I have 9 crystals that contain lead to choose from and want one with a shear modulus of 26 GPa, within 2 GPa. The shear modulus is calculated with PBEsol in VASP 6.6.1, candidate by candidate.

The table shows the formation energy of the candidates, taken from earlier calculations.

| candidate | structure | formation energy (eV/atom) |
|---|---|---|
| Ga2PbH2 | P-3m1 | 0.17 |
| Sr6SnPbO2 | Fm-3m | -1.56 |
| Sr2TiPbO6 | P4/mmm | -2.45 |
| ScPb3S4 | Pm-3m | -0.73 |
| SrPb3S4 | Pm-3m | -0.97 |
| NaPb | CsCl type | -0.12 |
| Na2CdPb | F-43m | -0.16 |
| PbSbAsO6 | P312 | -1.44 |
| Cs2CdPbI6 | Fm-3m | -1.14 |

Within crystals that contain lead, the earlier data show that a higher formation energy usually means a lower shear modulus. This guides which crystal I look at next.

My first calculation is for PbSbAsO6, and it gives 50 GPa.

The result lies above the target. Next I take SrPb3S4, with a higher formation energy of -0.97 eV/atom, and obtain 31 GPa.

The linear estimate from the last two results is a formation energy of about -0.85 eV/atom. Among the remaining crystals, ScPb3S4 with -0.73 eV/atom is nearest, and its result is 28 GPa.

This is the crystal I was looking for, so the search ends here.